Here we search 8 films that contain yttrium for an ionisation energy of 4.639 eV, allowing 0.100 eV either way. Every calculation is an HSE06@PBE run in GPAW, made for one candidate before moving on. It should be borne in mind that the atomic positions and cell shapes come from a prior relaxation with PBEsol. We begin with the band gap of each candidate, known from previous calculations and set out below.

```
candidate         crystal structure                   film  band gap (eV)
YTlBr4(010)                    Cmmm                 10.5 Å          4.353
Y3Al3S2O7(11-20)                  –  8 Å, S at the surface          4.437
YAl2N3(110)                  Cmc2_1                 15.0 Å          3.169
LaYO3(010)                     C2/m                  3.8 Å          4.231
Y2HfSiO7(010)                    Cm                  4.6 Å          4.720
Y2AlGaN4(010)                    Cm                  5.2 Å          2.183
YTaO4(100)                     P2_1                  5.1 Å          4.705
LuYO3(11-20)                   P3m1                  7.2 Å          4.335
```

Previous results for films that contain yttrium suggest that a larger band gap generally accompanies a higher ionisation energy. The choice of candidate is guided by this.

1. For the first candidate, Y3Al3S2O7(11-20), we obtain an ionisation energy of 8.228 eV.
2. The result is above the target. The next candidate should have a smaller band gap, and Y2AlGaN4(010), at 2.183 eV, gives 4.434 eV.
3. Since the value is too low, we choose YAl2N3(110), with a larger band gap of 3.169 eV, and obtain 4.571 eV.

This is the crystal we were looking for, so the search ends here.